Calculations with r2SCAN, performed in VASP, are used to determine the biaxial strain in the (001) plane at which the volume per atom of Cu3SbS4 (I-42m) equals 19.235 Å³ to within 0.020 Å³. Within this study, a crystal can be evaluated at -1, 0, +1 and +2 % only.

A first calculation is made at 0 % and returns 19.362 Å³. The result up to this point is too high. Given that stretching a crystal usually gives it more volume, the setting -1 % is examined next. It gives 19.224 Å³. The run at -1 % gives 19.224 Å³, which lies within the tolerance. The search thus ends after two runs.